At what biaxial strain in the (001) plane does the density of Si2GeO6 (C2) reach 3.121 g/cm³, within 0.010 g/cm³? Calculations with PBE in Quantum ESPRESSO answer this question. Only the settings -1.5, 0, +1.5 and +3 % can be computed.

The first run, at 0 %, gives 3.045 g/cm³. The current value is too low. Since stretching a crystal usually lowers its density, the setting should move accordingly. The next run uses −1.5 %. Its value is 3.120 g/cm³. With this result the target is met within the tolerance. In total the search took two runs.